Exercise: the thickness of a film with (110) faces that gives AlPd (P2_13) a chosen surface energy

The surface energy of AlPd (P2_13) is to reach 1.917 J/m², within 0.005 J/m², by a suitable choice of thickness of a film with (110) faces. Calculations with PBEsol in the unnamed plane-wave code find it. Only the settings 3.4, 6.9, 10.3 and 13.7 Å can be used for runs.

At 10.3 Å, the first run gives 1.942 J/m². Too high. A single run does not tell the direction, so we try 3.4 Å as well and get 1.844 J/m². The results at 3.4 Å and 10.3 Å bracket the target. The next run is at 6.9 Å, in between, and gives 1.920 J/m². The result meets the target 1.917 J/m² within the tolerance, so no further run is needed.